### Finding the pressure that gives Ta2NbAl12W (Pmmm) a chosen density

This part searches for a value of the pressure that brings the density of Ta2NbAl12W (Pmmm) to 6.706 g/cm³. Results within 0.040 g/cm³ count as a match. The method is PET-MAD-S 1.6, and the program is UPET. The calculations can only be done at 0, 5, 10 and 20 GPa.

The search begins at 20 GPa. Here the result is 7.270 g/cm³. So far the result is too high. Since pressure raises the density, the next setting should be 10 GPa. The run with 10 GPa gives 6.910 g/cm³. Following a straight line through the last two points, the target lies near 4.3 GPa. The next run is therefore at 5 GPa. It gives 6.701 g/cm³. This result is within the tolerance of the target. The search ends here.